# Finding the biaxial strain in the (001) plane that gives Ti2Pd (I4/mmm) a target c-axis Drude plasma energy

The aim of this search is to find the biaxial strain in the (001) plane at which the c-axis Drude plasma energy of Ti2Pd (I4/mmm) reaches 3.926 eV, within 0.020 eV. Each run is a PBEsol calculation in GPAW. No run can be made at settings other than -1.5, -0.75, 0, +0.75 and +1.5 %.

The first run, at 0 %, gives 4.004 eV. That is higher than needed. To find out which way to go, a second run is made at +1.5 %, with the result 3.866 eV.

From the last two runs, a linear estimate puts the target at about +0.85 %. The run is made at +0.75 %, the nearest available setting, and gives 3.939 eV. This value matches 3.926 eV within the tolerance, which ends the search.